The search covers 11 crystals of space group P-6m2. Sought: a volume per atom of 10.5 Å³ within 0.5 Å³, calculated with PBE+D3(BJ) in VASP, one candidate per run. Listed below, the mean atomic mass of every candidate, known beforehand.

\begin{tabular}{lr}
\hline
candidate & mean atomic mass (u) \\
\hline
VTeSe & 86 \\
ZrW2MoS8 & 68 \\
V3WSe4S4 & 65 \\
TaSbAs2Cl2 & 87 \\
MgCuSe2 & 61 \\
WPCl & 83 \\
YTaTe2Se2 & 114 \\
B4SbN3 & 26 \\
TaSnSe4 & 103 \\
MgPbSe2 & 97 \\
B7SbN8 & 19 \\
\hline
\end{tabular}

The choice of candidate relies on earlier results for crystals of space group P-6m2, in which a higher mean atomic mass mostly came with a larger volume per atom. Run 1: ZrW2MoS8. Result 18.3 Å³. The result is too high. The next candidate is B4SbN3, with a lower mean atomic mass of 26 u. It gives 12.8 Å³. Since the value is above the target, B7SbN8 follows, with its lower mean atomic mass of 19 u. It gives 10.7 Å³. This crystal is the one sought. Search complete.